Among 10 crystals that contain zirconium, one with a formation energy of -0.68 eV/atom is sought, within 0.10 eV/atom. The formation energy comes from PBE runs in VASP 6.6.1, one candidate after the other. The table lists the volume per atom of each candidate, taken from earlier calculations.

```
candidate,structure,volume per atom (Å³)
CaZrO3,I4/mcm,13.45
Zr4HfTi2NbSi8,Pm,16.70
ZrTaSi2,Cmmm,16.91
ZrHf2O6,P-3m1,10.97
ZrHfAlPd,F-43m,18.56
ZrHf2Ni3Si3,P2_1/m,14.75
Zr3NbNi2,Fd-3m,18.02
Sr2ZrHfO6,Amm2,14.40
LiZr2GaO6,P4/mmm,13.97
Zr3TiO8,C222,13.86
```

For crystals that contain zirconium, earlier results link a larger volume per atom to a higher formation energy in most cases, which helps pick the next candidate.

First: ZrHfAlPd. Result: -0.19 eV/atom. Too high. Next comes Zr3NbNi2, with a smaller volume per atom of 18.02 Å³. Result: -0.23 eV/atom. Since the value is too high, ZrTaSi2 is tried next for its smaller volume per atom of 16.91 Å³. It gives -0.38 eV/atom. A linear estimate from the last two results gives a volume per atom of about 14.69 Å³. The closest remaining candidate is ZrHf2Ni3Si3, with 14.75 Å³. It gives -0.89 eV/atom. The result falls short of the target, so a crystal with a larger volume per atom follows. Zr4HfTi2NbSi8, with 16.70 Å³, gives -0.83 eV/atom. The search stops here. Judging by the results and the rule that guided the search, a crystal with -0.68 eV/atom should have a volume per atom from 16.70 Å³ to 16.91 Å³. No candidate still untried has a volume per atom in that window. The closest was Zr4HfTi2NbSi8, with -0.83 eV/atom.